Among 8 crystals with the rutile structure, one was sought whose density came to 8.927 g/cm³, to within 0.300 g/cm³. The candidates were calculated one by one with optB88-vdW, using VASP.

The mean atomic mass of each candidate was already known and is listed in the following table.

```
candidate  mean atomic mass (u)
SnO2                       50.2
CO2                        14.7
IrSe2                     116.7
Te2C                       89.1
GeO2                       34.9
IrO2                       74.7
Se2C                       56.7
CS2                        25.4
```

Earlier results for crystals with the rutile structure had shown that those with a higher mean atomic mass mostly had a higher density, and this guided the choice.

Starting with Se2C, the calculation gave 3.129 g/cm³. The result fell short of the target, and a candidate with a higher mean atomic mass was chosen, IrSe2 at 116.7 u. This gave 9.029 g/cm³. The calculation for IrSe2 gave 9.029 g/cm³, which met the target. In all, two runs had been made.